## Tuning the minimum direct gap of Sr2SnO4 (I4/mmm) by biaxial strain in the (001) plane

Goal: a minimum direct gap of 4.01 eV for Sr2SnO4 (I4/mmm), within 0.02 eV, by choice of biaxial strain in the (001) plane. The runs are done with LAK in VASP. The crystal structures were relaxed with PBE before these calculations. Only the settings -1.5, -0.75, 0, +0.75 and +1.5 % are available for runs.

A first run at +0.75 % returns 3.75 eV. The result falls short of the target. A second run at -0.75 % is needed to see the trend, and it yields 3.91 eV. A straight line through the last two points hits the target at about -1.69 %. At -1.5 %, the closest available, we obtain 4.00 eV. The deviation from the target of 4.01 eV is within the tolerance, so no further runs are needed.